Screening films that contain nitrogen for a target ionisation energy

This entry searches 12 films that contain nitrogen for an ionisation energy of 6.695 eV within 0.070 eV, calculating one candidate at a time by HSE06@PBE in GPAW. Before these calculations I relaxed the crystal structures with a different method, PBE.

Earlier calculations give the following values of band gap for the candidates.

| candidate | crystal structure | film | band gap (eV) |
|---|---|---|---|
| AlN(110) | zinc blende | 6.2 Å | 3.71 |
| InAlN2(11-20) | P3m1 | 5.0 Å | 1.68 |
| AlGa5N6(10-10) | P31m | 4.8 Å | 2.49 |
| Al4N3F3(100) | C2 | 4.1 Å | 1.60 |
| GaN(10-10) | wurtzite | 8.4 Å | 2.64 |
| Al3B3SbN5(11-20) | – | 9 Å, Sb at the surface | 1.90 |
| Ge2SiN4(010) | P2_1/m | 6.1 Å | 2.50 |
| Al2Ga2PN3(110) | Fmm2 | 7.2 Å | 1.23 |
| YInN2(100) | P4/nmm | 6.9 Å | 1.11 |
| In2AsN(10-10) | – | 8 Å, N at the surface | 0.58 |
| Ga2PN(11-20) | – | 8 Å, N at the surface | 1.81 |
| Al2GaP2N(100) | I-4m2 | 3.7 Å | 2.28 |

Earlier results for films that contain nitrogen show that those with a larger band gap mostly have a higher ionisation energy, and I use this to guide the choice.

For GaN(10-10), the first candidate, the result is 6.526 eV. Too low. I therefore pick AlN(110), whose band gap is larger at 3.71 eV, and obtain 6.682 eV. This is the crystal I was looking for.